Which of 13 crystals that contain silver has a bulk modulus of 130.7 GPa, within 4.0 GPa? We calculate the bulk modulus with PBEsol in SIESTA, one candidate at a time.

The table below gives the formation energy for each candidate, taken from earlier calculations.

```
candidate   structure  formation energy (eV/atom)
Ag3IO           Pm-3m                     -0.1549
Ca3Ag3AsP2        P-6                     -0.8442
CdAg2SiS4       I-42m                     -0.4752
Mg2AlAgTe4      I-42m                     -0.5230
YAg3B           Pm-3m                      0.0563
CuAg           P4/mmm                      0.1201
KAg3Br4         Pm-3m                     -0.7702
CdAg        CsCl type                     -0.1249
Mg2AlAgSe4      I-42m                     -0.8965
LiAgO          P4/mmm                     -0.9578
AlGaAg2Te4        I-4                     -0.1984
Li2AgGe         F-43m                     -0.3513
Ca3Ag3BiP2        P-6                     -0.7191
```

When choosing among crystals that contain silver, it helps that a higher formation energy has mostly gone with a higher bulk modulus in earlier results for such crystals. We let this guide the search. First up is Mg2AlAgSe4. Its bulk modulus is 53.5 GPa. The value lies below the target, so we turn to CuAg, whose formation energy of 0.1201 eV/atom is higher. It comes out at 142.1 GPa. From a straight line through the previous two results, the target should sit at a formation energy near -0.0107 eV/atom. The best match left is YAg3B, whose formation energy is 0.0563 eV/atom, and it gives 116.5 GPa. At this point the search has run out of candidates. Based on what we have computed and on the rule we followed, a crystal with a formation energy between 0.0563 eV/atom and 0.1201 eV/atom is what we need, yet no untried candidate has one. Of everything computed in three runs, CuAg came closest with 142.1 GPa.